Finding the biaxial strain in the (001) plane that gives FeNi9Pt2 (Cmmm) the wanted density

I looked for the biaxial strain in the (001) plane that brings the density of FeNi9Pt2 (Cmmm) to 11.354 g/cm³, within 0.008 g/cm³, using SevenNet-0 in SevenNet. Runs are limited to 0, +1.5, +3 and +4.5 %, and no other settings are available.

Starting at 0 %, the result is 11.505 g/cm³. As the value is too high and stretching a crystal usually lowers its density, the search shifts to +3 %. That run gave 11.382 g/cm³. Right direction, not enough distance. Going further to +4.5 % gives 11.354 g/cm³. Good enough, as it's inside the tolerance, and the search ends there.

The table below gathers every run from the steps above, in chronological order.

```
strain (%)  density (g/cm³)
0                    11.505
3                    11.382
4.5                  11.354
```